# Screening crystals that contain gallium by effective electron mass

We search 13 crystals that contain gallium for an effective electron mass of 1.65 mₑ within 0.01 mₑ, calculating each candidate separately with PBEsol in SIESTA. Before these calculations, we relax all crystal structures with PBE.

From earlier calculations, the band gap of every candidate is known:

```
candidate    structure  band gap (eV)
AlGaSnO5          P2/m          1.825
AlGa2InO6           R3          2.297
Sc3GaO6             R3          4.141
Ga5InN6             R3          1.224
YAlGa2N4            Pm          1.559
AlGa4As5           I-4          0.558
Al2Ga2SiO8        C2/m          3.054
Zn2Ga2CdO6         R3m          0.416
Sc4GaN5           R-3m          0.310
Ga5As4P          I-4m2          0.390
Ga3In4BN8           Pm          0.354
AlGa4In3O12         R3          1.755
GaBiO4          P3_121          0.936
```

In earlier results, crystals that contain gallium whose band gap is larger mostly show an effective electron mass that is larger. The choice of candidates relies on this.

1. The first candidate is YAlGa2N4, with an effective electron mass of 0.20 mₑ.
2. Since the value is too low, we move to a larger band gap and calculate Sc3GaO6 (4.141 eV), which yields 1.64 mₑ.

That matches the target of 1.65 mₑ within the tolerance, and the search ends after two runs.